For Si3PbC4 (P3m1), I determine with PBE calculations in VASP the strain along [11-20] under uniaxial stress at which the minimum direct gap comes to 0.897 eV within 0.005 eV. Only the settings -0.75, 0, +0.75 and +1.5 % could be computed, so the answer has to be chosen from among them.

I begin at +1.5 %, where I find 0.993 eV. My first result, obtained at one limit of the settings, exceeded the target. With only one direction left to explore, I ran 0 % next and obtained 0.977 eV. I continue in the same direction to -0.75 %, as the previous step was too short. It gives 0.894 eV. This matches the target of 0.897 eV within the tolerance, so I stopped the search after three runs.